Which of 11 crystals of space group Cm that contain tellurium reaches a minimum direct gap of 1.737 eV, to within 0.080 eV? Candidates are calculated in turn with mBJ in VASP 6.6.1. Structural relaxation preceded these calculations and used PBEsol.

Each candidate comes with a known mean atomic mass, listed here.

```
candidate    mean atomic mass (u)
Mg2CdHgTe4                 109.00
Mg4TeSe3                    57.72
Bi2Sb2Te5Se                137.85
Ge4SnTe5                   104.72
Sc2Sn2Te4Se                101.86
Cd4TeS3                     84.18
Ge2Sn2Te3Se                105.56
Zn4TeSe3                    78.25
Zn4TeS3                     60.66
Zn3HgTe4                   113.39
MgZn3Hg2Te6                115.60
```

Among crystals of space group Cm that contain tellurium, a higher mean atomic mass mostly goes with a smaller minimum direct gap, according to earlier results. The search uses this trend to pick the next candidate.

Sc2Sn2Te4Se comes first and gives 0.924 eV. A value that is too low calls for a lower mean atomic mass, so Zn4TeSe3, whose mean atomic mass is 78.25 u, is calculated next, giving 2.295 eV. Joining the last two points by a straight line gives about 87.86 u as the mean atomic mass for the target. Among those left, Cd4TeS3 at 84.18 u is nearest, with a result of 1.733 eV. This crystal meets the target of 1.737 eV, so the search ends after three runs.